Matching a chosen transverse speed of sound within crystals of space group P1 that contain nitrogen

A transverse speed of sound of 1.72 km/s, to within 0.10 km/s, is wanted from among 12 crystals of space group P1 that contain nitrogen. The transverse speed of sound is worked out in MACE with MACE-MPA-0, one crystal at a time.

Values of volume per atom for the candidates come from earlier calculations and are given below.

| candidate | volume per atom (Å³) |
|---|---|
| GaIn5As4N2 | 23.1 |
| Ta5NbCN2 | 13.8 |
| Mg3ZnSi4N8 | 10.8 |
| ZrHf2Sn3N8 | 15.5 |
| ZrHf2Ge3N8 | 12.7 |
| Si3GeN4O2 | 12.7 |
| Ta3NbV2N3 | 12.7 |
| SiGe3Sn4N8 | 16.5 |
| YSc2AlN4 | 12.0 |
| Ta5NbC2N | 13.9 |
| Y4Sc2AlInN8 | 13.3 |
| Ga5SbAs2N2 | 19.1 |

Earlier results for crystals of space group P1 that contain nitrogen show that those with a larger volume per atom mostly have a lower transverse speed of sound. This guides the choice here, though the rule is drawn from crystals of space group P1 that contain nitrogen only.

First candidate: ZrHf2Ge3N8. It gives 2.61 km/s. Too high. The next candidate should have a larger volume per atom, so ZrHf2Sn3N8 (15.5 Å³) is tried. It gives 1.76 km/s. Having found the crystal that meets the target, the search stops after two runs.